Goal: a mean nearest-neighbour distance of 2.148 Å (within 0.005 Å) for Li9P2N (R-3m), reached by changing the biaxial strain in the (10-10) plane. Calculations were done with PBEsol in VASP. Calculations could be set up at -3, -1.5, 0, +1.5 and +3 % and at no other settings.

At 0 %, the first calculation gave 2.183 Å. Because stretching a crystal usually moves its atoms apart and the last result was too high, the next setting followed directly: −1.5 %. Its run gave 2.151 Å. The value was within the tolerance, so we stopped after two runs.